To find the pressure at which the volume per atom of TaNb2N3 (C2/m) comes to 10.417 Å³, give or take 0.030 Å³, I did a series of r2SCAN runs in VASP 6.6.1. Runs are possible at 0, 5, 10 and 15 GPa and at no other settings.

I started at 0 GPa, which gives 10.809 Å³. The result so far is too high. Since pressure lowers the volume per atom, I moved to 5 GPa, which gives 10.636 Å³.

Drawing a straight line through the last two results puts the target near 11.3 GPa. So next is 10 GPa, giving 10.478 Å³. That step went the right way but not far enough, so I went further, to 15 GPa. It gives 10.330 Å³. Result of the search: no setting fits. 10.417 Å³ falls between the results for the neighbouring settings 10 GPa and 15 GPa, outside the tolerance of both. Closest is 10 GPa (10.478 Å³). A straight line through the two results crosses the target at about 12.1 GPa.